Which of 11 crystals of space group P3m1 has a minimum direct gap of 0.6 eV, within 0.1 eV? I calculate the minimum direct gap one candidate at a time with HSE06 in PySCF. All calculations start from structures relaxed with PBEsol.

Known values of the mean atomic mass for the candidates:

```json
[
  {"candidate": "Al2GaInSb4", "mean atomic mass (u)": 90.7},
  {"candidate": "Pb3TeSeS", "mean atomic mass (u)": 143.4},
  {"candidate": "AlGaInP3", "mean atomic mass (u)": 50.7},
  {"candidate": "SiGe5", "mean atomic mass (u)": 65.2},
  {"candidate": "AlGaInAs3", "mean atomic mass (u)": 72.7},
  {"candidate": "AlIn2N3", "mean atomic mass (u)": 49.8},
  {"candidate": "AlGaInSb3", "mean atomic mass (u)": 96.1},
  {"candidate": "Al2GaInP4", "mean atomic mass (u)": 45.3},
  {"candidate": "Cd2TeS", "mean atomic mass (u)": 96.1},
  {"candidate": "Al3As2P", "mean atomic mass (u)": 43.6},
  {"candidate": "SiSn", "mean atomic mass (u)": 73.4}
]
```

Among crystals of space group P3m1, a higher mean atomic mass has mostly gone with a smaller minimum direct gap in earlier results. This guides which candidate I try next. I start with SiGe5, which gives 0.9 eV. The result is above the target. Next is SiSn, whose mean atomic mass is higher at 73.4 u. It gives 1.2 eV. Contrary to the rule of thumb, the result for SiSn drifted away from the target. The mean atomic mass is not the only factor. With the result too high, we chose AlGaInSb3, whose mean atomic mass of 96.1 u was higher. Its calculation gave 0.4 eV. The linear estimate from the last two runs is a mean atomic mass near 90.4 u. The closest remaining candidate is Al2GaInSb4, at 90.7 u. It gives 0.5 eV. This is the crystal I was looking for, so the search ends here.